# Finding the pressure that sets the mean nearest-neighbour distance of CaCO3 (R-3c)

For CaCO3 (R-3c) we seek the pressure that brings its mean nearest-neighbour distance to 1.506 Å, allowing a tolerance of 0.002 Å. The calculations are run with PBEsol in VASP 6.6.1. Only the settings 0, 5, 10 and 20 GPa can be computed. Intermediate values are not available.

We begin at 20 GPa and obtain 1.466 Å. It is known that pressure usually brings the atoms closer together. With the present result too low, that points us towards 5 GPa, and the calculation there gives 1.492 Å. The straight line through the last pair of points crosses the target at about −3.1 GPa, so the next run is at 0 GPa, the nearest setting. It yields 1.506 Å. That result is close enough to the target of 1.506 Å, and the search ends after three runs.